The aim of this series of runs is to find the strain along [0001] under uniaxial stress at which the Debye temperature of MgGeN2 (R-3m) reaches 811.3 K, within 1.0 K. Each run is a PBEsol calculation in Quantum ESPRESSO. Calculations in this data set can be run only at -0.8, 0, +0.8 and +1.6 %, and no intermediate settings are available.

At 0 %, the starting point, the calculation yields 819.8 K. The value is above the target. Since one run alone does not tell in which direction to go, a second one follows at -0.8 %, giving 827.1 K. According to a linear estimate based on the last two runs, the target is reached at about +0.93 %. The nearest available setting is +0.8 %, where the result is 811.9 K. The result falls within the tolerance around the target 811.3 K, which ended the search after three runs.